Formation energy of Ta3Si2Ge4 (C222) as a function of share of Ta replaced by Hf, and where it meets the target

For Ta3Si2Ge4 (C222), the aim is to find the share of Ta replaced by Hf at which the formation energy becomes −0.51 eV/atom, within 0.01 eV/atom. This was done with PBEsol, using GPAW 26.7.0. Keep in mind that we can run it at 0, 33.3, 66.7 and 100 %, and at no other setting.

The first run was at 33.3 %, with a result of −0.46 eV/atom. That is too high, and from one run alone it isn't clear which way to go, so the second run was at 100 %. It gave −0.55 eV/atom. Going by a straight line through the last two points, the target should be reached near 70 %. The nearest available setting, 66.7 %, gave −0.51 eV/atom. That meets the target within the tolerance, so there was no need to go further. In all, the search used three runs.